The question was which biaxial strain in the (001) plane brings the density of Al3Ga2In3P8 (Cm) to 3.822 g/cm³, give or take 0.008 g/cm³. I answered it with PBEsol runs in VASP. We can only run it at -1.5, -0.75, 0, +0.75 and +1.5 %.

The starting point was +0.75 %, which gave 3.782 g/cm³. The value is too low. From physics, stretching a crystal usually lowers its density. So the next run uses -0.75 %. The result is 3.860 g/cm³.

Drawing a straight line through the last two points gives about -0.02 %. The closest I could run was 0 %, which gave 3.821 g/cm³. This lies within the tolerance of the target. The search took three runs.

For reference, this is the full list of runs in the order they were done.

\begin{tabular}{lr}
\hline
strain (\%) & density (g/cm³) \\
\hline
0.75 & 3.782 \\
-0.75 & 3.860 \\
0 & 3.821 \\
\hline
\end{tabular}